### Search over thickness of a film with (0001) faces for a prescribed band gap in SiO2 (P3_121)

Target: a band gap of 3.68 eV (tolerance 0.01 eV) for SiO2 (P3_121), adjusted through the thickness of a film with (0001) faces. Method: PBEsol, VASP. The computed settings are restricted to 5.5, 9.1, 12.7 and 16.4 Å.

At 5.5 Å, the first calculation yields 3.50 eV.
An end setting was used first and its value is too low. Only one side is left to search, and 12.7 Å comes next, with 3.75 eV.
With the target between the values at 5.5 Å and 12.7 Å, the next setting is 9.1 Å. The result is 3.68 eV.
The deviation from the target of 3.68 eV is within the tolerance, and the search ends after three runs.